Which of 9 crystals of three elements has a minimum direct gap of 4.94 eV, to within 0.10 eV? I answer it with G0W0@PBE in VASP, one candidate after another. For the structures, I rely on relaxations done with PBE+D3(BJ) before the present calculations.

The mean atomic mass is known for all candidates, as listed below.

```
candidate  structure  mean atomic mass (u)
MgSnO2          P4mm                    44
ZrMo2O8        P-3m1                    37
WTeSe            R3m                   130
WMoS4             Pm                    68
TiPtS4          P2/m                    62
Mo2Te3Se        P3m1                   109
In2TeSe          R3m                   109
WSeS             R3m                    98
AlGaO3           R3m                    29
```

For crystals of three elements, earlier results show the minimum direct gap mostly falling as the mean atomic mass rises. I use this to pick the next candidate. First comes Mo2Te3Se. Its minimum direct gap is 1.19 eV. The value is too low. Next is ZrMo2O8, with a lower mean atomic mass of 37 u, and it gives 5.01 eV. This lies within the tolerance, so the search ends with this crystal after two runs.